Which of the crystals of space group I-42m has the formation energy we want

Out of 12 crystals of space group I-42m, which one has a formation energy of -0.831 eV/atom, within 0.100 eV/atom? We calculate formation energy one candidate at a time with PBEsol in VASP.

For each candidate, the volume per atom is already known from earlier calculations, as shown in the table.

| candidate | volume per atom (Å³) |
|---|---|
| AlCu2AgTe4 | 26.9 |
| BeAg2GeS4 | 19.2 |
| InCd2AuSe4 | 27.7 |
| BaHfAl2O6 | 10.7 |
| Ba6TiSiO10 | 17.0 |
| K3TaO8 | 15.0 |
| SrCaHf2O6 | 13.1 |
| TiMnCu2S4 | 18.5 |
| SrHfAl2O6 | 10.1 |
| ScGaAg2S4 | 22.0 |
| CaHfAl2O6 | 9.7 |
| Cs6ZnFeCl10 | 33.2 |

In crystals of space group I-42m, the trend from earlier results is that the formation energy is mostly higher where the volume per atom is larger. We'll let that guide the choice. We begin with InCd2AuSe4 and get a formation energy of -0.402 eV/atom. The value being too high, the search turns to AlCu2AgTe4, which has a smaller volume per atom (26.9 Å³). Its calculated value is -0.125 eV/atom. So AlCu2AgTe4 took us further from the target, even though volume per atom said otherwise. Volume per atom is only a rough guide, and the search continues. Since the result is above the target, we pick ScGaAg2S4 with its smaller volume per atom of 22.0 Å³. That gives -0.793 eV/atom. This one meets the target of -0.831 eV/atom within the tolerance, which makes it the crystal we were after.